At which biaxial strain in the (001) plane does the volume per atom of TaNO (P2_1/c) come to 10.615 Å³, within 0.040 Å³? I used PBE calculations in VASP to find out. The answer has to come from runs at -4.5, -3, -1.5 and 0 %, as I cannot run at any other setting.

I started at -4.5 %, which gives 10.321 Å³. The current value is too low. From physics, stretching a crystal usually gives it more volume. The next setting is therefore -3 %, and there the value is 10.499 Å³.

A straight line through the two latest runs points to about -2.0 %. The nearest available setting is -1.5 %, where I obtained 10.691 Å³. The search ends here without a match. -3 % and -1.5 % are neighbours among the available settings, and 10.615 Å³ lies between their results. Neither result is within the tolerance. Of the two, -1.5 % comes closest with 10.691 Å³. A linear interpolation places the target at about -2.1 %.

The following table repeats each run described above, in the sequence in which it was made.

```
strain (%)  volume per atom (Å³)
-4.5                      10.321
-3                        10.499
-1.5                      10.691
```